The biaxial strain in the (0001) plane is varied until the calculated volume per atom of GaAlN2 (P3m1) comes within 0.01 Å³ of 11.29 Å³. All runs use PBE in VASP 6.6.1. No settings other than -0.5, 0, +0.5 and +1 % are accessible to calculation.

Starting at +1 %, the calculation gives 11.37 Å³. At this stage the result was too high. It is known that stretching a crystal usually gives it more volume. Accordingly, the search moved to 0 %, where the calculated value was 11.20 Å³. Drawing a straight line through the two latest results gives about +0.53 % for the target. The run is made at +0.5 %, the nearest available setting, and yields 11.29 Å³. This result lies within the tolerance, and the search ended.